Goal for Fe5SiB2 (I4/mcm): find the biaxial strain in the (001) plane that gives a mean nearest-neighbour distance of 2.095 Å, to within 0.001 Å. Runs are done in UPET at the PET-OMat-S level. Calculations are limited to -2.4, -1.6, -0.8 and 0 %.

The first setting tried is 0 %, which gives 2.103 Å. Current value too high. As stretching a crystal usually moves its atoms apart, -0.8 % is the setting to try now. It gives 2.096 Å. This meets the target of 2.095 Å. Search ends.